Of 12 crystals that contain selenium, the one whose density equals 4.561 g/cm³ to within 0.100 g/cm³ is to be identified. Calculations are done singly, with r2SCAN using VASP.

The mean atomic mass of each candidate, known beforehand, is given in the table below.

```
candidate     structure  mean atomic mass (u)
MnGeSb2TeSe4         Cm                 90.51
Ag3Se2          P-42_1m                 96.31
Zn2Cd3Se5           R3m                 86.28
TaNbSe5            C2/m                 95.53
Ga2CuAgSe4        I-42m                 78.34
Cd3TeSe2           P2/m                103.80
HfSnSe2S2            C2                 86.54
Mg4TeSe3           P3m1                 57.72
Cd2Pb3Se5          C2/m                124.13
Mg2Zn2Te3Se        Fmm2                 80.14
Hf3Nb2Se10       I4/mmm                100.73
Cd2Pb3Te4Se          Cm                143.58
```

The choice is guided by a trend seen in earlier results for crystals that contain selenium: where the mean atomic mass is higher, the density is mostly higher as well.

For MnGeSb2TeSe4, the first candidate, the calculation gave 5.559 g/cm³. The value lies above the target. The next calculation was for Mg2Zn2Te3Se, which has a lower mean atomic mass (80.14 u), and the result was 4.541 g/cm³. The result matches the target of 4.561 g/cm³, so this is the crystal that was looked for. The search took two runs.